There are 14 crystals that contain titanium to choose from, and the one wanted has a degree of spin polarisation near the Fermi level of 31.1 %, to within 4.0 %. Its degree of spin polarisation near the Fermi level is found by calculations with r2SCAN in VASP, done for one candidate after another. For the relaxation of the crystal structures, PBEsol was used, a different method from the one behind these values.

The table below lists the known mean atomic mass for each of the candidates.

| candidate | structure | mean atomic mass (u) |
|---|---|---|
| TiNbO4 | R-3m | 34 |
| HfTiN2 | P-6m2 | 64 |
| TiAl3O6 | R3 | 22 |
| TiVO4 | I-4m2 | 27 |
| Ti4CrAlN2 | P-6m2 | 37 |
| Ti3Co5 | Im-3m | 55 |
| TiCoBi2O6 | Fm-3m | 62 |
| TiTaO4 | R-3m | 49 |
| TiAl2BiO6 | P4/mmm | 41 |
| Ti2Ta | cubic Laves | 92 |
| Zr2Ti2CrN5 | Immm | 40 |
| TiVO4 | Cmmm | 27 |
| Hf2Ti2CrN5 | I4mm | 57 |
| Ba2TiRuO6 | P4/mmm | 52 |

Earlier results for crystals that contain titanium show that those with a higher mean atomic mass mostly have a lower value of the degree of spin polarisation near the Fermi level. This was used to guide the choice of candidates.

TiCoBi2O6 is calculated first, with a result of 81.0 %. Since the result is above the target, a crystal with a higher mean atomic mass is chosen next. This is Ti2Ta, whose mean atomic mass is 92 u, and it gives 9.0 %. The result lies below the target, so HfTiN2 is tried next, as its mean atomic mass is lower (64 u). It gives 23.8 %. At this point the search has to end. The results so far, read together with the rule we followed, point to a mean atomic mass somewhere between 62 u and 64 u, but there is no candidate left to try in that interval. Of the three runs, the one for HfTiN2 came nearest, giving 23.8 %.